Finding the biaxial strain in the (001) plane that gives SnSiO4 (Cmmm) the mean nearest-neighbour distance we want

We run SIESTA 5.4.2 with PBEsol+D3(BJ) on SnSiO4 (Cmmm) and change the biaxial strain in the (001) plane until the mean nearest-neighbour distance lands on 1.8467 Å, within 0.0009 Å. Here the calculations cover -0.75, 0, +0.75 and +1.5 % and no other settings.

The first run, at 0 %, gives 1.8401 Å.

Right now we are too low. Here the physics helps: stretching a crystal usually moves its atoms apart. That points us to +1.5 %, which gives 1.8531 Å.

We take a linear estimate through the last two runs: about +0.76 %. The nearest available setting, +0.75 %, gives 1.8465 Å.

This one lands close enough to 1.8467 Å, inside the tolerance, and the search ends.